The aim is to find which of 11 crystals that contain niobium has a maximum zone-centre phonon frequency without LO shift of 774 cm⁻¹ within 20 cm⁻¹. Calculations with SevenNet-l3i5 in SevenNet 0.13.0 treat the candidates one after the other.

The following table collects the mean nearest-neighbour distance of each candidate as obtained in earlier calculations.

\begin{tabular}{lrr}
\hline
candidate & structure & mean nearest-neighbour distance (Å) \\
\hline
Sr4NbAsO8 & C2/m & 2.16 \\
TaNbAl2O8 & I-4 & 1.84 \\
Ba2YNbO6 & Fm-3m & 2.25 \\
NbBiN2Cl2 & Cmmm & 2.26 \\
NbGaSn2O6 & P4/mmm & 2.13 \\
TiNbO4 & Pmn2\_1 & 2.00 \\
Ti3NbCo8 & R3m & 2.48 \\
NbSi7C8 & P3m1 & 1.91 \\
NbVMo & I4mm & 2.69 \\
TiNbGe2 & R-3m & 2.59 \\
NaNb4O5F & P4/mmm & 2.18 \\
\hline
\end{tabular}

The choice of candidates follows a trend seen in earlier results for crystals that contain niobium. In these, a larger mean nearest-neighbour distance usually comes with a lower maximum zone-centre phonon frequency without LO shift.

For NbVMo, the first candidate, the calculation gives 193 cm⁻¹. The result lies below the target, which points to TiNbO4 with its smaller mean nearest-neighbour distance of 2.00 Å. It yields 605 cm⁻¹. The value falls short of the target. We therefore choose TaNbAl2O8, whose mean nearest-neighbour distance is smaller at 1.84 Å, and obtain 779 cm⁻¹. This crystal fulfils the criterion, which concludes the search.